The aim was to identify, among 12 crystals of two elements, a crystal whose shear modulus is 25 GPa to within 3 GPa, with each candidate calculated in turn by MACE-MPA-0 in MACE.

For each candidate, the table below gives the volume per atom obtained in earlier calculations.

```
candidate,structure,volume per atom (Å³)
Ni2O3,R-3c,9.25
Hf3Pt,Pm-3n,19.68
Co3Pd,Imm2,12.19
Hf4O,Pm-3m,17.96
LaP,rock salt,27.78
NbP2,I4/mmm,14.29
MgGa3,Cu3Au type,18.69
LaSn3,Cu3Au type,27.65
TaCu,WC type,15.23
TiMo2,CdI2 type,15.84
AuSn2,fluorite,26.24
BeSe,zinc blende,17.77
```

In earlier results for crystals of two elements, crystals with a larger volume per atom mostly had a lower shear modulus, which guides the selection here.

The search starts with Ni2O3, which yields a shear modulus of 69 GPa.

The value lies above the target, and the next candidate, Hf4O, has a larger volume per atom of 17.96 Å³. It yields 54 GPa.

With the result above the target, we turned to AuSn2, whose volume per atom of 26.24 Å³ is larger, and found 14 GPa.

The value lies below the target, and the next candidate, Hf3Pt, has a smaller volume per atom of 19.68 Å³. It yields 23 GPa.

With this result, the search has found the crystal it was looking for, after four runs.